### Selecting from sheets that contain platinum by ionisation energy

We searched 10 sheets that contain platinum for one with an ionisation energy of 6.49 eV, to within 0.03 eV. Candidates were calculated one after the other with r2SCAN+D3(BJ) in VASP.

From earlier calculations, the mean nearest-neighbour distance of each candidate is known. We list these values here.

| candidate | form | mean nearest-neighbour distance (Å) |
|---|---|---|
| PtSeS | single layer | 2.4237 |
| PtSnSe2S2 | 2 layers | 2.4653 |
| Pt2SnS6 | 2 layers | 2.4082 |
| HfPt2S6 | 2 layers | 2.4153 |
| Pt2Se3S | single layer | 2.4515 |
| Zr2PtSnS8 | 2 layers | 2.4663 |
| PtSe2 | single layer | 2.5081 |
| HfPtS4 | single layer | 2.4376 |
| PtO2 | 2 layers | 2.0342 |
| ZrPtSn2Se8 | 2 layers | 2.5814 |

For sheets that contain platinum, earlier results indicate that the ionisation energy is mostly lower where the mean nearest-neighbour distance is larger. The choice of candidates follows this trend.

Starting with PtSeS, we obtain an ionisation energy of 6.17 eV. The value lies below the target. A crystal with a smaller mean nearest-neighbour distance is therefore next: Pt2SnS6, whose mean nearest-neighbour distance is 2.4082 Å. It gives 6.48 eV. This crystal satisfies the target of 6.49 eV, which ends the search.